My goal was to find, among 16 crystals of space group Pm, one whose maximum zone-centre phonon frequency without LO shift comes to 1252.22 cm⁻¹ within 30.00 cm⁻¹. I ran PET-OMat-S calculations in UPET for one candidate at a time.

The table below lists the mean nearest-neighbour distance of each candidate, which I took from earlier calculations.

```
candidate,mean nearest-neighbour distance (Å)
ZrHfW2Si4,2.5514
ZrTi2NbSi4,2.5203
Sn2CN4,1.7764
Fe3Co4Pd,2.4381
Ge12SnPb3,2.5570
Si4GeSn2C,2.2196
ScNbNi2,2.6246
GeSn2N4,1.9573
Si3Sn3N8,1.8270
Pd5PtSiGe2,2.5037
In2Cu3PdSn2,2.6941
ZnBe2Al2Ni,2.2784
In2Ni4CuAg,2.5903
AlIn3SbN3,2.0581
AlIn2AsN2,2.1480
In3BN4,1.8731
```

The choice was guided by earlier results on crystals of space group Pm: those with a larger mean nearest-neighbour distance mostly have a lower maximum zone-centre phonon frequency without LO shift. I began with ZnBe2Al2Ni and found a maximum zone-centre phonon frequency without LO shift of 583.00 cm⁻¹. As the last result was too low, the search moved to a smaller mean nearest-neighbour distance and took Sn2CN4 (1.7764 Å), giving 1263.57 cm⁻¹. So this one fits, and I did not need to look further.